The question is which of 11 single layers reaches an electron affinity of 0.8 eV, within 0.1 eV. Each candidate is calculated in turn, with HSE06 in VASP. The crystal structures were relaxed beforehand with PBEsol, a different method.

Known values of band gap from earlier calculations are given in the table for each candidate.

```
candidate    band gap (eV)
BiSb3Te3Se3            0.6
CuCl                   3.3
Ge5SnSe8S4             0.8
CsF                    5.7
MgBr2                  6.1
Bi6Te6Se2S             1.5
BiSb5Se9               1.0
SiAs                   2.3
CdPO3                  3.2
Bi2PICl2               1.9
Zr2HfSeS5              1.8
```

Earlier data on single layers: band gap and electron affinity mostly move in opposite directions. So a larger band gap points to a smaller electron affinity. This guides the selection.

The first candidate, BiSb3Te3Se3, gives 4.6 eV.

Above the target. Next candidate: CsF, with a larger band gap of 5.7 eV. Result: 0.8 eV.

This crystal meets the target. The search is complete.